Can one of 11 crystals of two elements reach an effective electron mass of 0.41 mₑ? A match within 0.01 mₑ counts. We test candidates one after another with PBE, run in FLEUR MaX-R8.1. A separate method, PBEsol, was used earlier to relax the crystal structures. For each candidate, the band gap comes from earlier calculations. They are listed here.

\begin{tabular}{lr}
\hline
candidate & band gap (eV) \\
\hline
PbTe (rock salt) & 0.715 \\
BaCl2 (P-62m) & 4.567 \\
SrS (rock salt) & 2.442 \\
CsF (rock salt) & 5.569 \\
SrTe (rock salt) & 1.666 \\
SrSe (rock salt) & 2.162 \\
LiI (wurtzite) & 4.487 \\
HfO2 (fluorite) & 3.847 \\
NaI (rock salt) & 3.733 \\
CaSe (rock salt) & 1.973 \\
MgO (P4\_2/mnm) & 3.494 \\
\hline
\end{tabular}

Earlier results for crystals of two elements show a pattern. Those with a larger band gap mostly have a larger effective electron mass. This guides the choice of the next candidate.

First up is SrSe, with an effective electron mass of 0.38 mₑ.

The result is below the target. We turn to a crystal with a larger band gap: SrS, at 2.442 eV. Its result is 0.41 mₑ.

This is the crystal the search was looking for.